Target: a volume per atom of 10.03 Å³ for Mg4H7F (Amm2), within 0.01 Å³. Calculations with PET-MAD-S 1.6 in UPET search over strain along [010] under uniaxial stress. Only the settings -1.5, -1, -0.5 and 0 % are available for runs.

The first run, at 0 %, gives 10.15 Å³. The current value is too high. As stretching a crystal usually gives it more volume, the search steps to -1 % and obtains 10.07 Å³. The last two runs, joined by a straight line, point to about -1.50 %. -1.5 % is the closest available and gives 10.03 Å³. That meets the target of 10.03 Å³ within tolerance. The search stops here, after three runs.